**Finding the strain along [0001] under uniaxial stress that gives AlBN2 (R3m) a chosen transverse strain**

We want to find the strain along [0001] under uniaxial stress at which AlBN2 (R3m) has a transverse strain of −0.17 %, with a tolerance of 0.02 %. To do this, we run PET-OMAD-S calculations in UPET at several settings. The available settings are -1, -0.5, +0.5 and +1 %. Any answer therefore has to be one of these values.

The first run, at −0.5 %, gives 0.09 %.
The result so far is too high. Since a crystal that is stretched in one direction usually shrinks across it, the next setting should lie on the side that corrects this, so we ran +0.5 %, which gave −0.08 %.
A linear estimate from the last two runs puts the target at roughly +1.03 %. The nearest setting available is +1 %, and the run there yields −0.16 %.
This result meets the target within the tolerance, so we stopped the search at this point.